**Adjustment of biaxial strain in the (0001) plane to reach a chosen volume per atom for PBr3 (P6_3)**

The question addressed here is at which biaxial strain in the (0001) plane the volume per atom of PBr3 (P6_3) equals 32.566 Å³ to within 0.030 Å³. Calculations with rev-vdW-DF2 in VASP 6.6.1 are used to answer it. The available runs are restricted to the settings -1, -0.5, 0, +0.5 and +1 %.

The search starts at −0.5 %, where the result is 32.127 Å³. It is known that stretching a crystal usually gives it more volume. With the present value too low, the appropriate next setting is 0 %, and it gives 32.273 Å³.

Drawing a straight line through the two most recent results gives about +1.00 % for the target. The run at +1 %, the nearest available setting, gives 32.553 Å³. With this result the target of 32.566 Å³ is met within the tolerance, and the search ends.